For AlBPN (P3m1), which pressure gives a band gap of 1.92 eV? A result within 0.01 eV counts. We find out with G0W0@PBE in VASP. The crystal structures were relaxed beforehand with a different method, PBEsol. Only a fixed set of settings can be run: 0, 2, 4 and 8 GPa.

Our first setting is 4 GPa. It gives 2.01 eV. That is too high. One run does not tell us which way to go, so we try a second setting, 8 GPa. It gives 1.92 eV. Good, that is within the tolerance. No more runs are needed.